# A survey of films with (0001) faces for a target ionisation energy

To identify, among 12 films with (0001) faces, a crystal with an ionisation energy of 4.3 eV to within 0.1 eV, PBEsol calculations in Quantum ESPRESSO are carried out for one candidate after another.

Previous calculations provide the band gap for all of the candidates. These values are given below.

| candidate | crystal structure | film | band gap (eV) |
|---|---|---|---|
| Te(0001) | P3_121 | 6.0 Å | 0.532 |
| Al2O3(0001) | P3_121 | 5.5 Å | 3.501 |
| Cu3AuO2(0001) | R-3m | 5.8 Å | 0.449 |
| Al2S3(0001) | R-3c | 8.2 Å | 2.349 |
| CdSnO3(0001) | R-3 | 10.0 Å | 1.650 |
| CaMg2Bi2(0001) | P-3m1 | 7.6 Å | 0.663 |
| SiO2(0001) | P3_121 | 16.4 Å | 3.826 |
| In2S3(0001) | R-3c | 8.8 Å | 1.755 |
| AlGa3O6(0001) | – | 9 Å, Al at the surface | 3.119 |
| Ge(0001) | P6_3/mmc | 13.2 Å, H-capped | 0.174 |
| GaP(0001) | R-3m | 6.4 Å | 1.905 |
| LiNbO3(0001) | R-3 | 9.4 Å | 4.047 |

The choice is guided by earlier results for films with (0001) faces, in which the ionisation energy is mostly higher where the band gap is larger. The calculation for GaP(0001), the first candidate, yields 4.9 eV. To lower the result, a candidate with a smaller band gap is needed, and CdSnO3(0001) (1.650 eV) is calculated next, giving 6.4 eV. Against expectation, CdSnO3(0001) lies further from the target than before, which shows that the band gap alone does not decide the outcome. We proceed with the search. The next candidate, Ge(0001), has a smaller band gap, namely 0.174 eV, since the last result was too high. Its value is 4.3 eV. As the value lies within the tolerance of the target, this crystal is the one sought, found after three runs.